I want the biaxial strain in the (010) plane at which LaScAl2O6 (Imm2) has a density of 5.193 g/cm³, to within 0.010 g/cm³. The runs are PET-OMat-S+D3(BJ) calculations in UPET 0.3.1. Runs are possible at 0, +1.5, +3 and +4.5 % only, so I have to work with those points.

The first setting I try is 0 %. Result: 5.380 g/cm³. The value so far is too high. Since stretching a crystal usually lowers its density, I moved to +1.5 %, which gives 5.286 g/cm³. A straight line through the last two runs reaches the target at about +3.0 %. The nearest available setting is +3 %, which gives 5.190 g/cm³. Close enough to 5.193 g/cm³. I stop the search after three runs.